### Pressure and the maximum atomic spin moment of CsLuMn2O6 (P-6m2)

The task is to find the pressure at which CsLuMn2O6 (P-6m2) has a maximum atomic spin moment of 2.56 μB, within 0.01 μB. The runs use PBE in VASP. Only the following settings are available: 0, 1.5, 3 and 6 GPa.

At 0 GPa, the first run gives 2.66 μB. The first run used a setting at one end of the range. Its result was too high. Only settings on one side remain. The next run uses 3 GPa and gives 2.62 μB. From the last two runs, a straight line puts the target at about 7.5 GPa. At 6 GPa the value is 2.56 μB. The tolerance is met. The search stops here.

The runs described so far are listed below in order.

| pressure (GPa) | max. spin moment of an atom (μB) |
|---|---|
| 0 | 2.66 |
| 3 | 2.62 |
| 6 | 2.56 |